Calculations with PBE+D3(BJ) in GPAW were made, one candidate at a time, to find which of 12 crystals of space group Cm that contain sulfur reached a mean nearest-neighbour distance of 2.4001 Å, within 0.0100 Å. The table below gives the mean atomic mass of every candidate, which was known beforehand.

```
candidate    mean atomic mass (u)
HfSn2Se2S4                   78.0
WMoSe3S                      91.5
V2AsPS6                      40.0
TaW3S8                       82.4
NbReWS6                      72.8
Al2SeS                       41.2
Sb6Te4Se3S2                 102.8
HfSnSe2S2                    86.5
Pt2Se3S                     109.9
PtIrTe2S2                   117.8
P4Se3S3                      45.7
Nb2AsPS6                     48.4
```

For crystals of space group Cm that contain sulfur, a higher mean atomic mass had mostly coincided with a larger mean nearest-neighbour distance in earlier results, so candidates were selected with this in mind.

The first candidate was TaW3S8, whose mean nearest-neighbour distance came out as 2.4108 Å. The value exceeded the target, and HfSn2Se2S4, whose mean atomic mass of 78.0 u was lower, was calculated next. It gave 2.5937 Å. For HfSn2Se2S4 the result went the wrong way, which showed that the mean atomic mass alone did not determine the outcome. The search was nevertheless continued. Since the result was too high, the next candidate was chosen with a lower mean atomic mass. This was Nb2AsPS6 (48.4 u), which gave 2.2172 Å. This was too low, so a crystal with a higher mean atomic mass was tried next: NbReWS6, with a mean atomic mass of 72.8 u. It gave 2.3997 Å. This was the crystal that had been sought, and the search ended there.